We want to find the biaxial strain in the (010) plane at which Zr2TiPdSi4 (Pm) has a volume per atom of 16.305 Å³, to within 0.040 Å³. The calculations are done with PBEsol in GPAW 26.7.0. The runs can only be carried out at the following settings: -2.4, -1.2, 0, +1.2 and +2.4 %.

The first run, at 0 %, gives 16.090 Å³. Known from physics: stretching a crystal usually gives it more volume. With the current value too low, the search moves to +2.4 % and obtains 16.518 Å³. Drawing a straight line through the last two results, we expect the target near +1.2 %. The closest setting we can use is +1.2 %. It gives 16.298 Å³. This lies within the tolerance around the target of 16.305 Å³, so the search ends after three runs.